### Adjusting the volume per atom to obtain the required pressure in AgO (zinc blende)

Using VASP with LDA, a series of runs is made to locate the volume per atom at which the pressure of AgO (zinc blende) matches −2.1 GPa to within 0.4 GPa. Runs may be carried out at 13.963, 14.307, 14.599 and 14.891 Å³, and at no other settings.

The search begins at 14.599 Å³, where the value is 0.1 GPa. It is known that a smaller volume means a higher pressure. With the present value too high, the search therefore moves to 14.891 Å³, which returns −2.3 GPa. That lies within tolerance of the target of −2.1 GPa, and the search stops after two runs. An interpolation between runs places the exact value of −2.1 GPa at around 14.867 Å³.